I want to find the pressure at which LiH2N (I-4) has a band gap of 5.1 eV, within 0.1 eV. For this I use HSE06@PBE in GPAW. I should add that the structures themselves were relaxed earlier with PBEsol, not with the method used for these values. For this question I work with the settings 0, 2, 4 and 6 GPa only, because those are the ones at which a run can be done.

The first run, at 0 GPa, gives 4.8 eV. Since the first run sat at the edge of the range and fell short, I can only move in one direction. I take 4 GPa and obtain 5.4 eV.

The linear estimate from the last two runs is about 2.0 GPa. The nearest setting I can use is 2 GPa, and there I obtain 5.1 eV. This is near enough to 5.1 eV, and the search is finished.